## Setting the elastic constant C11 of Ir (fcc) by pressure

Calculations with PBEsol in VASP determine at which pressure the elastic constant C11 of Ir (fcc) reaches 730.6 GPa, to within 4.0 GPa. Only the settings 0, 4, 8 and 12 GPa can be computed.

A first calculation at 0 GPa returns 648.7 GPa. The opening run, at an extreme setting, gave too low a value. That leaves settings on a single side. Next is 8 GPa, with a result of 703.4 GPa. By a linear estimate the target lies at about 12.0 GPa. The run at 12 GPa, the nearest setting, gives 730.0 GPa. This is within the tolerance, so the search ends.